Among 11 oxygen vacancies, which has a defect formation energy of 3.73 eV? We accept a deviation of 0.20 eV. The defect formation energy comes from r2SCAN calculations in the unnamed code, one candidate at a time.

The table below shows the maximum shift of a host atom of each candidate, as found in earlier calculations.

<table>
<tr><th>candidate</th><th>crystal structure</th><th>defect</th><th>max. shift of a host atom (Å)</th></tr>
<tr><td>In2O3</td><td>Ia-3</td><td>O vacancy, cell of 39 atoms</td><td>0.1</td></tr>
<tr><td>ZrTi3O8</td><td>Pm</td><td>O vacancy (site 8 of 8), cell of 23 atoms</td><td>0.2</td></tr>
<tr><td>Ba2MoO4</td><td>I4/mmm</td><td>O vacancy (next to 2 Mo), cell of 34 atoms</td><td>0.1</td></tr>
<tr><td>Ba2ZrTiO6</td><td>Fm-3m</td><td>O vacancy, cell of 39 atoms</td><td>0.1</td></tr>
<tr><td>TiO2</td><td>P4_2/mnm</td><td>O vacancy, cell of 47 atoms</td><td>0.3</td></tr>
<tr><td>Li3BiO4</td><td>P2/c</td><td>O vacancy (5-fold site), cell of 31 atoms</td><td>0.3</td></tr>
<tr><td>Ba2TiPbO6</td><td>P4mm</td><td>O vacancy (6-fold site), cell of 39 atoms</td><td>0.3</td></tr>
<tr><td>TaInO4</td><td>P2/c</td><td>O vacancy (next to 1 In and 2 Ta), cell of 23 atoms</td><td>0.7</td></tr>
<tr><td>Ba2AlSbO6</td><td>P4/mmm</td><td>O vacancy (next to 1 Al and 1 Sb), cell of 29 atoms</td><td>0.3</td></tr>
<tr><td>LiNiP2O7</td><td>C2</td><td>O vacancy (site 4 of 4), cell of 32 atoms</td><td>0.9</td></tr>
<tr><td>Mg2GeSnO6</td><td>R3</td><td>O vacancy (site 2 of 2), cell of 39 atoms</td><td>0.2</td></tr>
</table>

A guide for oxygen vacancies: when the maximum shift of a host atom is larger, the defect formation energy is mostly lower. Earlier results show this.

1. We start with the O vacancy in Ba2MoO4, which gives 6.16 eV.
2. The value is too high. Next comes the O vacancy in TiO2, whose maximum shift of a host atom is larger, at 0.3 Å. It gives 5.05 eV.
3. That is too high. So we take a crystal with a larger maximum shift of a host atom: the O vacancy in TaInO4, at 0.7 Å. It gives 4.89 eV.
4. We need to come down, so we choose the O vacancy in LiNiP2O7, whose maximum shift of a host atom is larger, at 0.9 Å. This gives 1.04 eV.

The search ends without a match. By the results so far and the search rule, the wanted crystal should have a maximum shift of a host atom between 0.7 Å and 0.9 Å. No untried candidate lies in that range. The closest result was the O vacancy in TaInO4's, at 4.89 eV.